Which of 12 crystals of space group I-4m2 has a band gap of 1.169 eV, within 0.060 eV? This is found by calculations with LDA in VASP, one candidate at a time. A separate method, r2SCAN, was used earlier to relax the structures.

For each candidate, the mean atomic mass is known in advance. The values are as follows.

\begin{tabular}{lr}
\hline
candidate & mean atomic mass (u) \\
\hline
GeSb2Te4 & 118 \\
TiTa2NbGe4 & 99 \\
Al3Ga2Sb5 & 83 \\
GeBi2Te2S2 & 116 \\
ScTaO4 & 48 \\
NiCu2Ag & 73 \\
TiTa2NbC4 & 69 \\
Sc2GeTe4 & 96 \\
Al3Ga2As5 & 60 \\
Al3Ga2P5 & 38 \\
In2AuBiSe2 & 132 \\
HfTiSi2S8 & 45 \\
\hline
\end{tabular}

For crystals of space group I-4m2, earlier results indicate that a higher mean atomic mass mostly goes with a smaller band gap. The candidates are chosen with this in mind. The first candidate is ScTaO4. Its band gap comes out as 2.604 eV. The result is too high. A higher mean atomic mass is therefore sought. GeBi2Te2S2 is chosen (116 u), and it gives 0.000 eV. The last two results are joined by a straight line. It meets the target near a mean atomic mass of 85 u. So Al3Ga2Sb5 is taken, at 83 u, and gives 0.515 eV. Too low a value is found. Next comes Al3Ga2As5, whose mean atomic mass is lower, at 60 u. The result is 1.029 eV. Among the untried candidates, none has a mean atomic mass between 48 u and 60 u. This interval is where the wanted crystal is expected, given the results so far and the search rule. The search is therefore ended without a hit. The closest value was 1.029 eV, for Al3Ga2As5.